Here the question is which of 16 crystals that contain lanthanum has a Young's modulus of 76.72 GPa, within 7.00 GPa. To answer it, I calculate the Young's modulus with MACE-MPA-0 in MACE 0.3.16, one crystal at a time.

For each candidate, the mean nearest-neighbour distance is known from earlier calculations and is given here.

```
candidate,structure,mean nearest-neighbour distance (Å)
LaRu2BiO6,R3,2.129
AcLa7,Fm-3m,3.770
LaGa3,Cu3Au type,3.161
LiLaTi2O6,P4/mmm,2.094
LaPbBi2,P4/mmm,3.498
LaGaGe,P-6m2,2.764
La4Zr2SiO12,R-3,2.054
La4Zn8As3PC4,I4mm,2.331
RbLaSeO,Pmm2,2.625
LaV2AgO6,P4/mmm,2.096
LaC6,P6_3/mmc,1.630
RbLaSn2O6,P4/mmm,2.218
La4AlGa3O12,R-3,2.058
K2La2Sb2O,Imm2,2.799
CaLa2TiO6,P2_1/c,2.102
LaYSb2,R-3m,3.167
```

Within crystals that contain lanthanum, the earlier data show that a larger mean nearest-neighbour distance usually means a lower Young's modulus. This guides which crystal I look at next.

First I calculate La4AlGa3O12, which gives 219.43 GPa. The result lies above the target. Next I take LaGa3, with a larger mean nearest-neighbour distance of 3.161 Å, and obtain 95.46 GPa. A straight line through the last two results puts the target at a mean nearest-neighbour distance of about 3.328 Å. Of the crystals left, LaYSb2 comes nearest, with 3.167 Å, and it gives 80.80 GPa. This candidate is the one I wanted, found after three runs.